For CsScBr2Cl (P4/mmm), the biaxial strain in the (110) plane is varied until the mean nearest-neighbour distance comes to 2.8408 Å within 0.0020 Å. Runs use Quantum ESPRESSO with PBEsol. Calculations can be run at 0, +0.75, +1.5 and +2.25 % and at no other settings.

A first run at +2.25 % yields 2.8517 Å.

The value is too high, and stretching a crystal usually moves its atoms apart. The next setting is therefore +0.75 %, with a result of 2.8301 Å.

Drawing a straight line through the last two runs puts the target at about +1.49 %. The run at +1.5 %, nearest to it, gives 2.8413 Å.

This meets the target 2.8408 Å within the tolerance. The search ends here, after three runs.